Biaxial strain in the (100) plane and the density of BaCaTi2O6 (Pmm2)

The target was a density of 4.905 g/cm³, within 0.020 g/cm³, for BaCaTi2O6 (Pmm2), to be reached by choosing the biaxial strain in the (100) plane. The calculations were done with PBEsol in the unnamed code. The settings open to the runs were limited to -2.4, -1.2, 0, +1.2 and +2.4 %.

The starting point was 0 %, where the value came out as 5.075 g/cm³.

The last value was too high. The next setting, +2.4 %, was taken from the side indicated by the fact that stretching a crystal usually lowers its density, and the run gave 4.912 g/cm³. The result matched the target of 4.905 g/cm³ within the tolerance, and no further runs were made.